## A screen of crystals that contain fluorine by electronic permittivity

This part of the data set asks which of 13 crystals that contain fluorine has an electronic permittivity of 2.96, within 0.06. The electronic permittivity is calculated for one candidate at a time with PBE+D3(BJ) in the unnamed plane-wave code. Earlier calculations give the minimum direct gap for every candidate, as shown in the following table.

| candidate | structure | minimum direct gap (eV) |
|---|---|---|
| PF5 | I4/m | 6.0 |
| Sc2Br3F3 | R3 | 3.2 |
| AsF5 | I4/m | 4.0 |
| TiF4 | I4/mmm | 3.1 |
| GeF4 | I4/mmm | 4.2 |
| NbF5 | I4/m | 4.5 |
| PbF4 | I4/mmm | 2.2 |
| LiAsF4 | C2/m | 3.2 |
| AsH4F | Cmc2_1 | 4.9 |
| LiYI2F2 | R3m | 1.7 |
| TaF5 | I4/m | 5.2 |
| ZrHfF8 | C222 | 5.8 |
| SnF4 | I4/mmm | 3.4 |

Within crystals that contain fluorine, previous results show an opposite trend between the two properties: as the minimum direct gap increases, the electronic permittivity mostly decreases. The next candidate is chosen with this in mind.

The first candidate is GeF4, and its electronic permittivity comes out as 2.26. Too low, so the next choice is PbF4, whose minimum direct gap is smaller (2.2 eV). The result is 2.98. The search stops here, since this crystal is the one that was looked for.